The task is to find the strain along [111] under uniaxial stress at which Co3Au (Cu3Au type) has a Fermi velocity of 3.365 ×10⁵ m/s, to within 0.010 ×10⁵ m/s. Calculations with PBEsol, run in VASP 6.6.1, are used for this. The admissible settings are 0, +1.5, +3 and +4.5 %, and no values between them are computed.

At 0 %, the starting point, the result is 3.450 ×10⁵ m/s.

An extreme setting was used first, and the value it produced is above the target. Because no setting lies further out, the search proceeds inward to +1.5 %, which gives 3.368 ×10⁵ m/s.

The target is reached at +1.5 %, with 3.368 ×10⁵ m/s, after two runs in total.